At which share of B replaced by Al does the mean nearest-neighbour distance of BN (single layer) come to 1.797 Å, within 0.020 Å? We answer this with PBEsol calculations in VASP 6.6.1. The settings we can compute are limited to 0, 33.3, 66.7 and 100 %.

We start at 0 %, which gives 1.446 Å. A first run at the outermost setting gave a value that was too low. The only way to go from there is toward the other end, so we tried 66.7 % next and got 1.578 Å. We are getting closer but have not reached the target yet, so we continue to 100 %, which gives 1.798 Å. That is within the tolerance, so the search stops here. Between the runs, an interpolation puts exactly 1.797 Å at roughly 99.8 %.